### Finding the biaxial strain in the (001) plane that gives Na2CaOF2 (P4/mmm) a chosen in-plane stress

The aim is to find the biaxial strain in the (001) plane that brings the in-plane stress of Na2CaOF2 (P4/mmm) to 0.690 GPa, to within 0.090 GPa. Calculations use PBEsol in Quantum ESPRESSO. We can run at -1, -0.5, +0.5 and +1 % only.

At +1 %, the first result is 0.963 GPa. Next comes +0.5 %, chosen because more stretching needs more tensile stress and the value so far is too high. This run gives 0.498 GPa. Closest to 0.690 GPa is +0.5 %, with 0.498 GPa, but it still lies outside the tolerance, as does its neighbour in the pair +0.5 % and +1 %. The target lies between their results. Drawing a straight line between them, it would be met at about +0.71 %.